We seek the biaxial strain in the (0001) plane at which HgZnTe2 (R3m) has a mean nearest-neighbour distance of 2.7151 Å, within 0.0010 Å. The calculations use PET-MAD-S 1.6 in UPET. The available settings are -1.2, 0, +1.2 and +2.4 %. No others can be used.

At 0 %, the first run yields 2.6960 Å. The value so far is too low. We know that stretching a crystal usually moves its atoms apart. The next setting is therefore +1.2 %. It gives 2.7053 Å.

A straight line through the last two runs reaches the target at about +2.5 %. The nearest available setting is +2.4 %. It gives 2.7149 Å. This is close enough. The search is complete after three runs.